Among 11 crystals that contain nickel, one with a Debye temperature of 263.72 K, within 10.00 K, is sought. Calculations use PET-OMat-S in UPET, one candidate per run.

The volume per atom of each candidate is known from earlier calculations and is listed below.

| candidate | volume per atom (Å³) |
|---|---|
| NiRuSi2 (P4/mmm) | 12.0 |
| Ni6SiS2 (I4mm) | 12.2 |
| FeNiB8 (C2/m) | 7.5 |
| ZnFeNiAg (Pmm2) | 13.6 |
| FeNi2Pd (P4/mmm) | 12.3 |
| TiNiSi (half-Heusler) | 14.5 |
| NiIrRu2 (P3m1) | 13.4 |
| Ni3PdGe4 (Pm) | 14.4 |
| NiGeTeS (R3m) | 19.0 |
| Al5NiRh4 (P4/m) | 13.3 |
| Co4NiCu5 (Cm) | 11.3 |

The choice is guided by earlier results for crystals that contain nickel: where the volume per atom is larger, the Debye temperature is mostly lower.

1. The first candidate is ZnFeNiAg, with a Debye temperature of 308.66 K.
2. Ni3PdGe4 follows, chosen for its larger volume per atom of 14.4 Å³. Result: 332.30 K.
3. For Ni3PdGe4, the result departs from the target despite its volume per atom. The search goes on. To bring the value down, TiNiSi (volume per atom 14.5 Å³, so larger) is tried: 566.84 K.
4. TiNiSi does not follow the rule of thumb. Its result moved away from the target, so volume per atom alone does not decide. NiGeTeS follows, chosen for its larger volume per atom of 19.0 Å³. Result: 266.54 K.

NiGeTeS yields 266.54 K and satisfies the target of 263.72 K.